### A screen of crystals that contain tin by effective hole mass

The runs below search 9 crystals that contain tin for one whose effective hole mass is 0.886 mₑ, allowing 0.090 mₑ either way. Each run covers one candidate and uses r2SCAN+rVV10 in VASP.

For each candidate, the minimum direct gap is already known from previous calculations. These values are listed below.

| candidate | structure | minimum direct gap (eV) |
|---|---|---|
| CdGe2SnO7 | C2 | 2.8 |
| Ba2GeSnF8 | P4mm | 3.9 |
| SrSnBr4 | P4/nmm | 3.2 |
| SnPb3O4 | I4mm | 2.1 |
| SnPBr | P3m1 | 1.3 |
| TiSnPb2O6 | Fm-3m | 3.1 |
| HgSnS2 | R3m | 1.2 |
| HfSn2Se3S3 | Cm | 1.1 |
| NaYSn2O6 | P4/mmm | 3.3 |

Within crystals that contain tin, previous results show a link between the two properties: a larger minimum direct gap mostly means a larger effective hole mass. The next candidate is chosen with this in mind.

1. The search starts with HfSn2Se3S3, whose effective hole mass turns out to be 0.507 mₑ.
2. Too low, so the next choice is SnPBr, whose minimum direct gap is larger (1.3 eV). The result is 0.606 mₑ.
3. A linear estimate from the last two results places the target near a minimum direct gap of 1.9 eV. The closest remaining candidate is SnPb3O4, at 2.1 eV. It gives 3.407 mₑ.

The search ends here without a match. Judging by the results so far and by the rule that guided the search, the wanted crystal should have a minimum direct gap between 1.3 eV and 2.1 eV, but none of the untried candidates lies in that range. The closest result was that of SnPBr, at 0.606 mₑ.